Task: find which of 9 crystals that contain strontium had a Debye temperature of 295.0 K, within 9.0 K. The Debye temperature was calculated with r2SCAN in the unnamed plane-wave code, one candidate at a time.

The table gives the known mean atomic mass of every candidate.

```
candidate   structure  mean atomic mass (u)
SrSi2            R-3m                    48
SrNiF6           R-3m                    33
BaSrCu2Ge6       Amm2                    79
Ba2SrHf3O9     P4/mmm                    69
BaSrLi2Bi2      P-3m1                   109
Sr2HfPbO6       Fm-3m                    66
Sr4Te3S         Pm-3m                    96
SrO2           I4/mmm                    40
RbSr2AsBr2      P-6m2                    83
```

Previous results for crystals that contain strontium had shown that the Debye temperature was mostly lower where the mean atomic mass was higher. This was used to pick candidates.

The search began with Sr4Te3S. Result: 234.9 K. Result too low. Moved to a lower mean atomic mass with RbSr2AsBr2 (83 u): 192.4 K. The run on RbSr2AsBr2 did not follow the rule of thumb and took the result away from the target. Other factors besides the mean atomic mass were at work. The search went on. To bring the value up toward the target, a lower mean atomic mass was tried: Sr2HfPbO6, at 66 u, which gave 445.5 K. A linear estimate gave a mean atomic mass of about 76 u for the target. Among the remaining crystals, BaSrCu2Ge6 (79 u) came nearest. It gave 294.8 K. The value fell within the tolerance, so the search ended with this crystal.